At which pressure does the lattice parameter c of BaCaHf2O6 (P4/mmm) reach 4.081 Å, within 0.003 Å? I answered this with PET-OMAD-S calculations in UPET 0.3.1. The only settings available for runs are 0, 3, 6 and 9 GPa.

I began with 6 GPa and got 4.058 Å. The result so far is too low. Since pressure usually shortens the lattice parameters, I moved to 3 GPa, which gives 4.080 Å. This lies within the tolerance, which ends the search after two runs.